### The strain along [100] under uniaxial stress that gives SrRuO3 (I4/mcm) a chosen volume per atom

The search varies the strain along [100] under uniaxial stress until the volume per atom of SrRuO3 (I4/mcm) matches 12.595 Å³ within 0.007 Å³, using MACE-MPA-0 in MACE. Runs are possible at 0, +1.2, +2.4 and +3.6 % only.

Starting at +2.4 %, the calculation gives 12.646 Å³. The current value is too high. It is known that stretching a crystal usually gives it more volume. This points the search to 0 %, and the run there gives 12.549 Å³.

A straight line through the two latest results meets the target near +1.1 %. The closest available setting is +1.2 %, which gives 12.598 Å³. With this result inside the tolerance, the search concludes after three runs.